The aim is to find the thickness of a film with (100) faces at which the mean nearest-neighbour distance of WSiGe (C2/m) reaches 2.6137 Å, within 0.0030 Å. This is determined by calculations with PBEsol in GPAW. No settings other than 4, 8, 12 and 16 Å are accessible in the calculations.

Starting at 4 Å gave 2.5405 Å. A value that was too low was obtained with the first run, which used an extreme setting. Settings on one side only are left to be tried. 12 Å was run next and yielded 2.6054 Å. The last step went in the right direction but not far enough, so the next run was made further on, at 16 Å. It gave 2.6126 Å. The target of 2.6137 Å is thereby met within the tolerance, and the search was stopped.